This memo records a search for the share of V replaced by Cr at which V (bcc) reaches a mean nearest-neighbour distance of 2.57 Å, give or take 0.01 Å. All runs use vdW-DF3-opt2 in Quantum ESPRESSO. For this check, calculations are possible at 0, 25, 50, 75 and 100 % only, and I cannot add intermediate settings.

Starting point: 25 %, with a result of 2.54 Å. The result lies below the target. To see which way the value moves, I made a second run at 50 %. It comes out at 2.50 Å. A straight line through the last two runs reaches the target at about 6 %. The nearest available setting is 0 %, which gives 2.57 Å. The result is within tolerance of the target, so no further runs are needed. Total: three runs.